### Screening crystals that contain aluminium for a given band gap

Among 8 crystals that contain aluminium, the search looks for a band gap of 3.81 eV, allowing 0.10 eV. Each candidate is calculated separately with PBE+D3 in Quantum ESPRESSO. The structures used here come from a prior relaxation with PBE.

Candidates, with their mean atomic mass as already known:

| candidate | mean atomic mass (u) |
|---|---|
| KAlGeO4 (P6_3) | 29 |
| LaAl2BiO6 (P4_2/mcm) | 50 |
| AlB2P3 (P3m1) | 24 |
| AlInSbAs (R3m) | 85 |
| LaAl2BiO6 (I-42m) | 50 |
| Al2SbAs (R3m) | 63 |
| AlGaInSb3 (Imm2) | 96 |
| RbAlGeO4 (P6_3) | 36 |

The search is guided by earlier results for crystals that contain aluminium, in which a higher mean atomic mass mostly came with a smaller band gap.

1. The calculation for LaAl2BiO6 (I-42m) comes first and yields 2.56 eV.
2. This is too low, so the next candidate has a lower mean atomic mass: KAlGeO4, with 29 u. It gives 3.74 eV.

This matches 3.81 eV within the tolerance. The search ends here.